The aim was to find the pressure for which the change in volume per atom of AgBiO2 (P4mm) equals -2.577 % within 0.300 %. All runs used PBE+D3(BJ) in GPAW 26.7.0. Calculations are available only at the following settings: 1.5, 3, 4.5 and 6 GPa.

We began at 6 GPa, which yields -8.071 %. A value below the target at the limiting setting restricted the search to the settings on the opposite side. Accordingly, 3 GPa was chosen for the second run, and it gave -4.719 %. A linear estimate from the last two results places the target near 1.1 GPa. At the closest available setting, 1.5 GPa, we obtain -2.601 %. This agrees with the target of -2.577 % within the tolerance, and the search ends after three runs.